### Screening films with (001) faces by electron affinity

The task is to find, among 17 films with (001) faces, one with an electron affinity of 3.598 eV within 0.200 eV. Each candidate is calculated in turn with LDA in Quantum ESPRESSO. Earlier calculations give the following values of band gap for the candidates.

| candidate | crystal structure | film | band gap (eV) |
|---|---|---|---|
| Sc2AlN3(001) | Cmcm | 4.3 Å | 0.99 |
| LaTaO4(001) | P2_1/c | 7.6 Å | 4.01 |
| RbF(001) | rock salt | 10.9 Å | 5.12 |
| Fe3Se2S4(001) | – | 8 Å, Se at the surface | 0.31 |
| FeS2(001) | – | 8 Å, S at the surface | 0.41 |
| AlGaInN3(001) | P2_1 | 4.9 Å | 1.29 |
| PbS(001) | rock salt | 11.7 Å | 1.05 |
| Al2O3(001) | C2/m | 16.3 Å | 2.98 |
| NaF(001) | rock salt | 4.5 Å | 5.84 |
| SiGeO4(001) | P-42_1m | 11.1 Å | 1.10 |
| AgTcO4(001) | I4_1/a | 5.5 Å | 1.05 |
| CaMoO4(001) | I4_1/a | 8.3 Å | 3.37 |
| SiGe(001) | Pmma | 16.5 Å, H-capped | 0.67 |
| MgTi2O5(001) | Cmcm | 4.9 Å | 2.74 |
| LaYO3(001) | C2/m | 22.9 Å | 3.60 |
| LiF(001) | rock salt | 17.6 Å | 7.17 |
| Hf3TiO8(001) | Immm | 10.0 Å | 1.56 |

For films with (001) faces, earlier results suggest that a larger band gap mostly comes with a smaller electron affinity. The candidates are picked with this in mind.

Candidate one, LiF(001), has an electron affinity of 0.863 eV.

Since the value is too low, the search moves to a smaller band gap. The choice is LaYO3(001) (3.60 eV), which gives 1.736 eV.

The result lies below the target, so AlGaInN3(001), whose band gap is smaller at 1.29 eV, is tried. It gives 4.780 eV.

By a linear estimate from the last two results, the target lies at a band gap near 2.19 eV. Closest among the rest is MgTi2O5(001), at 2.74 eV, which gives 3.478 eV.

Since this result meets the target within the tolerance, this crystal is the answer.